## Solving for the biaxial strain in the (001) plane at which SiGe2 (I-4m2) reaches a target minimum direct gap

At which biaxial strain in the (001) plane does the minimum direct gap of SiGe2 (I-4m2) come to 0.755 eV, within 0.020 eV? We answer this with r2SCAN calculations in VASP 6.6.1. The available settings are -1, 0, +1 and +2 %. No others can be used.

At +2 %, the first run yields 0.397 eV. An extreme setting was tried first. The value there is too low. Only one direction is left open. Setting 0 % is run next. It yields 0.723 eV. The value moved toward the target but fell short of it. We go further, to −1 %. The result is 0.769 eV. The target of 0.755 eV is met within the tolerance. The search stops here.